Among 11 crystals of space group Imm2, we look for one with a density of states near the Fermi level of 0.39 states/eV per atom, within 0.02 states/eV per atom. The density of states near the Fermi level is calculated with PBE in Quantum ESPRESSO for one candidate after another. We did not relax the structures with the same method: that step had already been done with PBEsol. The table below lists the mean atomic mass of each candidate, which is already known.

<table>
<tr><th>candidate</th><th>mean atomic mass (u)</th></tr>
<tr><td>Si7C3</td><td>23</td></tr>
<tr><td>AlIn2SbN2</td><td>68</td></tr>
<tr><td>Ta2Nb2VN5</td><td>67</td></tr>
<tr><td>Zr3Hf2SiCN3</td><td>71</td></tr>
<tr><td>PdPtW</td><td>162</td></tr>
<tr><td>HfTiRuN3</td><td>62</td></tr>
<tr><td>BaSrCuO3</td><td>56</td></tr>
<tr><td>NiPtW</td><td>146</td></tr>
<tr><td>NiPtRuSi6</td><td>58</td></tr>
<tr><td>HfNbWN3</td><td>83</td></tr>
<tr><td>HfTiNbN3</td><td>60</td></tr>
</table>

A useful guide comes from earlier results for crystals of space group Imm2. Those with a higher mean atomic mass mostly have a higher density of states near the Fermi level, so we pick candidates with this in mind.

First we calculate Si7C3 and find 0.18 states/eV per atom. We fall short of the target, so the next candidate is HfNbWN3, with a higher mean atomic mass of 83 u. Its result is 0.39 states/eV per atom. The search is finished, since this crystal comes close enough to 0.39 states/eV per atom. It took two runs.